# A crystal with a chosen electron affinity among films with (100) faces

We look for a crystal among 12 films with (100) faces with an electron affinity of 3.89 eV. A result within 0.08 eV counts. Each candidate is calculated on its own with PBE in CP2K. Before these calculations, the structures had been relaxed with a different method, PBEsol.

For each candidate, the band gap is already known from earlier calculations. The table shows these values.

\begin{tabular}{lrrr}
\hline
candidate & crystal structure & film & band gap (eV) \\
\hline
Si3Ge(100) & Pmn2\_1 & 11.6 Å, H-capped & 1.0 \\
ZrHfSe4(100) & I-4m2 & 7.9 Å & 0.4 \\
GaAl3N4(100) & Pmn2\_1 & 7.8 Å & 2.5 \\
LiCuS2(100) & Pnnm & 5.8 Å & 1.0 \\
GaInTe5(100) & I-4 & 15.9 Å & 0.9 \\
SrBrF(100) & P4/nmm & 4.2 Å & 4.9 \\
SiGe3Sn2(100) & Imm2 & 8.3 Å, H-capped & 0.5 \\
AlIn2Cu3O6(100) & C2/m & 15.2 Å & 0.4 \\
Pb5Se3S2(100) & I4/mmm & 8.5 Å & 1.1 \\
Si5Ge(100) & Imm2 & 7.8 Å, H-capped & 1.2 \\
ZrSiO4(100) & I4\_1/amd & 9.9 Å & 4.3 \\
AlGa4As5(100) & I-4 & 9.0 Å & 0.8 \\
\hline
\end{tabular}

Among films with (100) faces, a larger band gap mostly goes with a smaller electron affinity. This is known from earlier results. It guided my choice. Our first candidate is Si5Ge(100), with a calculated electron affinity of 3.34 eV. The result is below the target. The next candidate should have a smaller band gap. We choose ZrHfSe4(100), at 0.4 eV. It gives 5.13 eV. Since the result is too high, we look for a larger band gap. Si3Ge(100) has 1.0 eV. Its result is 3.60 eV. From the last two results, a straight line suggests a band gap near 0.9 eV. We take GaInTe5(100), whose band gap is 0.9 eV. The result is 3.94 eV. The value is close enough to 3.89 eV. This crystal is the answer.